# Adjusting pressure to reach a target minimum direct gap in LiTaO3 (R-3c)

The aim is to find the pressure at which the minimum direct gap of LiTaO3 (R-3c) reaches 5.423 eV, within 0.010 eV, using HSE06@PBE calculations in GPAW. All structures come from an earlier relaxation with PBEsol. Runs are possible only at the following settings: 0, 4, 8, 12 and 16 GPa.

Starting at 0 GPa, the calculation gives 5.218 eV. Too low at the extreme setting means the remaining settings are all on one side. The next run uses 8 GPa and returns 5.329 eV.

A straight line through the last two runs reaches the target at about 14.8 GPa. The nearest available setting is 16 GPa, which gives 5.420 eV. That is close enough to 5.423 eV, and the search stops after three runs.